Using VASP at the vdW-DF-cx level, we search for the shear strain between [110] and [001] at which the band gap of C (diamond) equals 4.052 eV within 0.010 eV. Calculations could be carried out only at 0, +1.5, +3 and +4.5 %.

A first calculation is made at 0 %, giving 4.089 eV. A result that is too high at the outermost setting leaves only one direction open. The subsequent run therefore used +3 %, for which the value was 3.993 eV. A straight line through the last two runs reaches the target at approximately +1.2 %. The nearest available setting, +1.5 %, gives 4.057 eV. With this result inside the tolerance, the search is complete after three runs in total.